Finding a crystal with a set minimum direct gap among crystals of space group Cm that contain sulfur

Candidates: 12 crystals of space group Cm that contain sulfur. Target minimum direct gap: 0.88 eV, within 0.04 eV. Method: PBE+D3(BJ) in the unnamed plane-wave code, one candidate at a time.

Each candidate has a formation energy from earlier calculations. These are listed below.

| candidate | formation energy (eV/atom) |
|---|---|
| NbReMoS6 | −1.0099 |
| Ga8Se7S | −0.5799 |
| GaSb3Te2Se3S | −0.2041 |
| HfSn2SeS5 | −0.8337 |
| Ga6TeSe3S2 | −0.5579 |
| In4TeSe2S | −0.4395 |
| Nb2SeS3Br4 | −0.9944 |
| Al8Se7S | −0.6865 |
| W4MoS10 | −0.9723 |
| TiSn3SeS7 | −0.6786 |
| Al6TeSe2S3 | −0.6992 |
| WSeS | −0.7568 |

Earlier results cover crystals of space group Cm that contain sulfur. In these, the minimum direct gap is mostly smaller where the formation energy is higher. The search uses this as a guide.

First up: Al6TeSe2S3, with a calculated minimum direct gap of 1.44 eV.

Too high. In4TeSe2S, with a higher formation energy of −0.4395 eV/atom, comes next. It yields 0.25 eV.

By a linear estimate, the target lies near a formation energy of −0.5770 eV/atom. The next candidate is Ga8Se7S (−0.5799 eV/atom), the closest left. It gives 0.88 eV.

Ga8Se7S gives 0.88 eV. This meets the target, after three runs.